### Finding the strain along [11-20] under uniaxial stress at which Si5GeSn2 (P3m1) has the transverse strain we want

Take Si5GeSn2 (P3m1). We change its strain along [11-20] under uniaxial stress until the transverse strain is 0.103 %, within 0.020 %. The calculations are r2SCAN, done in VASP. The catch is that runs exist for -1, -0.5, +0.5 and +1 % and for nothing in between.

The first run is at −1 %. It gives 0.201 %.

The value came out too high. What we know is that a crystal that is stretched in one direction usually shrinks across it. So −0.5 % is the sensible next step. It gives 0.102 %. That is close enough to the target. The search took two runs.